# Locating the biaxial strain in the (010) plane at which Al2InP3 (Pmm2) attains a prescribed density

The question here is at which biaxial strain in the (010) plane the density of Al2InP3 (Pmm2) reaches 3.262 g/cm³, within 0.007 g/cm³, and calculations with MACE-MPA-0 in MACE 0.3.16 are used to answer it. The calculations, however, can be carried out only at the settings -3.6, -2.4, -1.2 and 0 %, and the answer must therefore be sought among these values.

The first run, at 0 %, gives 3.213 g/cm³. It is known that stretching a crystal usually lowers its density. With the current value too low, this fixes the side on which the search must continue, and the run with −1.2 % returned 3.262 g/cm³. That is close enough to 3.262 g/cm³, so no further run is needed.